For a set of 11 crystals of space group Imma that contain selenium, a candidate with a density of 5.693 g/cm³, within 0.040 g/cm³, was sought. The calculations were performed with MACE 0.3.16 and MACE-MPA-0, one candidate at a time. The candidates are listed below together with their known mean atomic mass.

| candidate | mean atomic mass (u) |
|---|---|
| TaNbSe5 | 95.5 |
| Pb2SeS | 131.4 |
| ZrSnSe4 | 87.6 |
| GeSnSe4 | 84.5 |
| TiSnSe4 | 80.4 |
| Na2BiSbSe4 | 86.6 |
| MoSnSe4 | 88.4 |
| HfSnSe4 | 102.2 |
| SrRuSe3 | 85.1 |
| GeSn3Se4 | 93.1 |
| VCrSe4 | 69.8 |

Candidates were selected with the help of earlier results for crystals of space group Imma that contain selenium, which show that a higher mean atomic mass mostly coincides with a higher density.

A value of 5.130 g/cm³ was obtained for the first candidate, TiSnSe4. This result is too low, so a crystal with a higher mean atomic mass was chosen next: GeSn3Se4, whose mean atomic mass is 93.1 u. It gave 5.710 g/cm³. With this value, the crystal sought was found, and no further candidates were examined.